# Search over pressure for a chosen lattice parameter a of HfGeO4 (I4_1/a)

Goal: find the pressure that brings the lattice parameter a of HfGeO4 (I4_1/a) to 4.8630 Å, give or take 0.0050 Å. Method: SevenNet-l3i5, code: SevenNet 0.13.0. The setup allows runs at 0, 5, 10 and 20 GPa and at nothing in between.

Starting point: 0 GPa, which gives 4.8939 Å. The current result is too high. It helps to recall that pressure usually shortens the lattice parameters. Following that, we moved to 10 GPa, with a result of 4.8361 Å. The linear estimate from the two latest results is about 5.3 GPa. At 5 GPa, the nearest available setting, the result is 4.8642 Å. This is within the tolerance, and the search is complete after three runs.

The runs described above are listed below in the order in which they were made.

```
pressure (GPa)	a (Å)
0	4.8939
10	4.8361
5	4.8642
```